Task: which of 11 crystals of three elements has a mean nearest-neighbour distance of 2.0359 Å, within 0.0400 Å? We calculate the mean nearest-neighbour distance with MACE-MPA-0 in MACE, one candidate at a time. Each candidate has a known mean atomic mass. You find it in the following table.

```
candidate         structure  mean atomic mass (u)
Al2PtIr             Heusler                 110.3
BiSbS3                  R3m                  85.4
Li2PdH4              I4/mmm                  17.8
Zr3TiO8               P-43m                  37.5
Ti2InN             P6_3/mmc                  56.1
HfTiO4             P2_12_12                  48.4
ZrTaSi4                Amm2                  64.1
Mg3PbS4                 R3m                  51.0
TiIrO4               P2_1/c                  50.7
BaHfS3     cubic perovskite                  82.4
SiGeO4                   Cm                  27.5
```

Among crystals of three elements, the mean nearest-neighbour distance is mostly larger where the mean atomic mass is higher. This is known from earlier results. We choose candidates with it in mind.

1. We start with BaHfS3. Its mean nearest-neighbour distance comes out as 2.7041 Å.
2. The value is above the target. So the next crystal should have a lower mean atomic mass. Zr3TiO8 has 37.5 u, and it gives 2.0236 Å.

This is the crystal we were looking for.